Calculations with CP2K at the rev-vdW-DF2 level are used to find the pressure at which Cs2CaSnBr6 (P4/mmm) has a volume per atom of 35.8 Å³ ± 0.1 Å³. The permitted settings are 0, 0.5, 1 and 2 GPa. No other values can be requested.

Run 1: 0 GPa, result 38.8 Å³. The current value is too high. Since pressure lowers the volume per atom, the next setting is 0.5 GPa, which gives 37.9 Å³.

A linear estimate based on the last two runs gives 1.67 GPa. The closest available setting is 2 GPa. It yields 35.9 Å³. The result matches 35.8 Å³ within the tolerance. The search ends after three runs.